Among 13 crystals that contain strontium, the one with a Debye temperature of 221.0 K, within 20.0 K, was sought by calculating one candidate after another with PBEsol in VASP 6.6.1.

For every candidate, the table below gives the mean atomic mass, which was known beforehand.

```
candidate   structure  mean atomic mass (u)
SrMg2InGe        I4mm                  64.7
K2SrSb2O7      I4/mmm                  43.4
SrZrSeO2       P4/mmm                  58.0
SrB6            Pm-3m                  21.8
SrRhAs       P6_3/mmc                  88.5
BaSr5H3N3        P31m                  51.7
SrCaO2          P-3m1                  39.9
SrCd2P2         P-3m1                  74.9
Sr2Sn            Pnma                  98.0
SrHCl          P4/nmm                  41.4
SrCa2SbN       P4/mmm                  60.7
SrGaSnH          P3m1                  69.3
BaSrZrTiO6      F-43m                  46.0
```

The choice of candidates was guided by a trend seen earlier for crystals that contain strontium: where the mean atomic mass is higher, the Debye temperature is mostly lower.

SrB6 is taken first, and its Debye temperature comes to 854.2 K. To bring the value down, the search moves to a higher mean atomic mass and takes Sr2Sn (98.0 u), which gives 181.3 K. A linear estimate based on the last two results suggests a mean atomic mass of about 93.5 u. The nearest remaining candidate is SrRhAs, at 88.5 u, with a result of 258.4 K. Taken together, the results so far and the rule guiding the search place the sought crystal at a mean atomic mass between 88.5 u and 98.0 u. None of the untried candidates falls in that interval, so the search ends here without a match. The nearest result was that of SrRhAs, at 258.4 K.